Problem: find the biaxial strain in the (0001) plane for which the volume per atom of NaBiS2 (R-3m) is 24.9 Å³, within 0.1 Å³. Method: calculations with PBE, carried out in VASP. The available settings are 0, +0.75, +1.5 and +2.25 %, and no other values can be run.

The search begins with a run at 0 %, which gives 24.4 Å³. The value so far is too low. Since stretching a crystal usually gives it more volume, the next setting to try is +0.75 %, which gives 24.6 Å³. The last step went the right way but not far enough, so the next run is at +1.5 %, further on. It gives 24.9 Å³. No more runs are needed, since this result is within the tolerance of the target.